### A search over the pressure for a target mean nearest-neighbour distance of La2AuSi3Ge3 (Amm2)

Calculations with PBE in SIESTA are used to find a pressure for La2AuSi3Ge3 (Amm2). At that setting, the mean nearest-neighbour distance should equal 2.589 Å within 0.002 Å. Only the settings 0, 1, 2 and 4 GPa can be computed. Values between them are not available.

At 2 GPa, the starting point, the value is 2.605 Å.

So far the result is too high. It is known that pressure usually brings the atoms closer together. The search therefore moves to 4 GPa. The value there is 2.589 Å.

The target of 2.589 Å is thus met. The search required two runs.